### Choice of the pressure for a prescribed minimum direct gap of GaSb (zinc blende)

At which pressure does GaSb (zinc blende) attain a minimum direct gap of 0.368 eV (tolerance 0.030 eV)? This is addressed with RPBE+D3 calculations performed in GPAW 26.7.0. Input structures were relaxed with PBEsol in a separate step. Calculations are available only at the following settings: 0, 1, 2, 3 and 4 GPa.

Starting at 0 GPa, the calculation returns 0.235 eV. An extreme setting was tried first. Its result was too low, which leaves only the settings on one side of it. Of these, 2 GPa is run next and gives 0.508 eV.

The linear estimate is 1.0 GPa. The nearest setting, 1 GPa, is calculated next and gives 0.378 eV. The target of 0.368 eV is thus reached within tolerance after three runs.

The runs, in chronological order, are summarized in the following table.

| pressure (GPa) | minimum direct gap (eV) |
|---|---|
| 0 | 0.235 |
| 2 | 0.508 |
| 1 | 0.378 |